The aim here is to find the strain along [001] under uniaxial stress at which the volume per atom of LiBO2 (P2_1/c) reaches 9.125 Å³, within 0.010 Å³. Calculations with PBEsol in VASP provide the answer. Because runs can only be performed at -2.25, -1.5, -0.75 and 0 %, the question comes down to choosing among these settings.

The first run, at 0 %, gives 9.254 Å³. So far the result is too high. Physics offers a guide here: stretching a crystal usually gives it more volume. Following that hint, the next run uses -0.75 % and yields 9.190 Å³.

A linear estimate from the last two runs points to roughly -1.51 %, so the next run uses the nearest available setting, -1.5 %, and yields 9.123 Å³. This is within the tolerance of the target value, so no further runs are needed.